The task was to find the pressure that brought the lattice parameter c of YScAl2O6 (R32) to 12.48 Å, within 0.01 Å. Each run was a PBEsol calculation done in VASP. We restricted ourselves to 0, 1.5, 3, 4.5 and 6 GPa, because no calculations could be carried out at any other setting.

The first run, at 0 GPa, gave 12.53 Å.

We were too high at this stage. Since pressure usually shortens the lattice parameters, we moved to 3 GPa, on the side that should correct this. That run gave 12.45 Å.

Using a linear estimate from the last two runs, we expected the target at about 1.9 GPa. The run at 1.5 GPa, the nearest available setting, gave 12.49 Å.

Since this was close enough to the target of 12.48 Å, no further runs were needed.